### Which of the crystals with the spinel structure that contain oxygen has the wanted lattice parameter a

Question: which of the 9 crystals with the spinel structure that contain oxygen reaches a lattice parameter a of 8.499 Å, within 0.030 Å? It is answered by calculating one candidate at a time with r2SCAN in VASP 6.6.1. Each candidate's mean atomic mass is listed here:

```
candidate	mean atomic mass (u)
LiMn2O4	26
In2NiO4	50
ZnRh2O4	48
FeNi2O4	34
MnRh2O4	46
In2CuO4	51
CoRh2O4	47
Cr2CoO4	32
MgRh2O4	42
```

Since earlier results for crystals with the spinel structure that contain oxygen mostly pair a higher mean atomic mass with a larger lattice parameter a, this trend directs the search.

First comes ZnRh2O4. Its lattice parameter a is 8.533 Å. That is too high, so a crystal with a lower mean atomic mass comes next: CoRh2O4, with a mean atomic mass of 47 u. It gives 8.505 Å. This is the crystal that was looked for, so the search ends here.